The aim is to find, among 12 crystals of space group Fm-3m that contain oxygen, one with a lattice parameter a of 7.8360 Å to within 0.0200 Å. Candidates are calculated one after another using LAK in VASP. The mean atomic mass is already known for every candidate and is listed below.

| candidate | mean atomic mass (u) |
|---|---|
| WMoO6 | 46.97 |
| Cs2TaNbO6 | 63.57 |
| La2ScGaO6 | 48.85 |
| Ba2NiMoO6 | 52.53 |
| Ba2CoMoO6 | 52.55 |
| MgPb2TeO6 | 66.23 |
| Sr2RuBiO6 | 58.13 |
| SrCaTi2O6 | 31.94 |
| Ba2ScTaO6 | 59.66 |
| MgGe2TeO6 | 39.32 |
| Sr2YFeO6 | 41.60 |
| ZrTiGe2O6 | 38.03 |

Previous results show a trend within crystals of space group Fm-3m that contain oxygen: a higher mean atomic mass mostly goes with a larger lattice parameter a. The search uses this to choose.

First in line is Ba2ScTaO6. Its calculated lattice parameter a is 8.3121 Å. Since the result exceeds the target, the next candidate is MgGe2TeO6, with a lower mean atomic mass of 39.32 u. Its result is 7.8416 Å. Since its value falls within the tolerance, this crystal is the one sought.